## KNbO3 (P4mm): the pressure required for a given density

Calculations with r2SCAN in the unnamed plane-wave code were used to find the pressure at which KNbO3 (P4mm) has a density of 5.06 g/cm³, within 0.03 g/cm³. Runs can only be carried out at the following settings: 0, 0.9, 4.2, 18 and 22.5 GPa.

First, a run at 0 GPa was made, giving 4.60 g/cm³.

The run so far gave a value that is too low, and pressure raises the density. This points towards 0.9 GPa, which was run next and gave 4.64 g/cm³.

By a linear estimate through the last two runs, about 10.35 GPa would be needed. At 4.2 GPa, the nearest setting available, 4.74 g/cm³ was obtained.

A straight line through the last two runs reaches the target at about 14.76 GPa. The nearest available setting, 18 GPa, was run next and gave 5.06 g/cm³.

The target of 5.06 g/cm³ is met within the tolerance, so no further runs were needed.